This search asks at which pressure InCu2 (P6_3/mmc) reaches a lattice parameter c of 5.2882 Å, within 0.0070 Å. UPET with PET-OMat-S supplies the values. Only the settings 0, 2.5, 5 and 7.5 GPa are available for a run, and the search stays within them.

The first run, at 0 GPa, gives 5.3865 Å. At this point the value is too high. The next run uses 5 GPa, because pressure usually shortens the lattice parameters, and it gives 5.2917 Å. This lies within the tolerance, so the search stops after two runs.